The question is at which biaxial strain in the (110) plane the density of BaZrO3 (cubic perovskite) reaches 5.892 g/cm³, within 0.010 g/cm³. Calculations with PBE in CP2K 2026.2 provide the answer. Calculations are available only at -1.2, 0, +1.2 and +2.4 %, so the search is confined to these settings.

At +2.4 %, the initial run yields 5.796 g/cm³.

Because stretching a crystal usually lowers its density, a result that is too low points to the side of the range where 0 % lies, and the run at that setting gave 5.987 g/cm³.

According to a linear estimate from the last two runs, the target lies near +1.2 %. At +1.2 %, the nearest setting available, the calculation yields 5.891 g/cm³.

This lies within the tolerance, and the search ended there.